# Tuning the effective hole mass of W4SeS7 (Cm) through the biaxial strain in the (100) plane

The task is to find the biaxial strain in the (100) plane at which W4SeS7 (Cm) has an effective hole mass of 0.83 mₑ, to within 0.01 mₑ, using calculations with r2SCAN+rVV10 in VASP. Before these calculations, all structures were relaxed with a different method, r2SCAN+D3(BJ). The set of possible settings is fixed: runs can be made at -3, -2, -1 and 0 %, but not at any other value.

A first run at 0 % gives a value of 0.67 mₑ. Run one took an extreme setting and fell short. Settings on one side are all that is left. Trying −2 % gives 0.77 mₑ. A straight line through the last two runs reaches the target at about −3.2 %. The nearest available setting is −3 %, and it gives 0.83 mₑ. This result is within the tolerance, which completes the search.